Among 11 point defects in crystals that contain tellurium, we search for one with a maximum gap near the Fermi level of 1.3 eV within 0.1 eV, calculating each candidate separately with r2SCAN in VASP. The distance to the site's neighbours of each candidate is known from earlier calculations and is listed in the table below.

```
candidate,crystal structure,defect,mean distance to neighbours (Å)
ZnTe,zinc blende,"Ag-doped, cell of 32 atoms",2.74
Ge4Te3Se,Cm,"As-doped, cell of 24 atoms",2.83
CdTe,wurtzite,"P-doped, cell of 36 atoms",2.52
Mg2Cd2Te3Se,Cm,12.5% In,2.91
MgHg3Te4,I-42m,"Sb-doped, cell of 32 atoms",2.75
Cu3TeS3Cl,R3m,"Br-doped, cell of 32 atoms",2.57
Zn3CdTe2Se2,Pm,"P-doped, cell of 32 atoms",2.36
AlGaTe2,–,"20% Pb, sheet",3.03
ZnCdTeSe,Pmm2,12.5% In,2.80
Cs2Te3,Cmc2_1,25% Ba,3.77
MgTe,wurtzite,"S-doped, cell of 36 atoms",2.52
```

Among point defects in crystals that contain tellurium, earlier results show that the maximum gap near the Fermi level is mostly smaller where the distance to the site's neighbours is larger. This rule guides the search.

Starting with Mg2Cd2Te3Se with 12.5% In, the calculation gives a maximum gap near the Fermi level of 1.1 eV. Too low, then. Next is ZnCdTeSe with 12.5% In, whose distance to the site's neighbours of 2.80 Å is smaller, and it yields 0.8 eV. Against the rule of thumb, the result for ZnCdTeSe with 12.5% In moved away from the target, so distance to the site's neighbours is not all that counts. The search continues. To bring the value up, the next candidate has a smaller distance to the site's neighbours: P-doped CdTe (2.52 Å). It returns 1.2 eV. That result matches the target of 1.3 eV, and the search stops after three runs.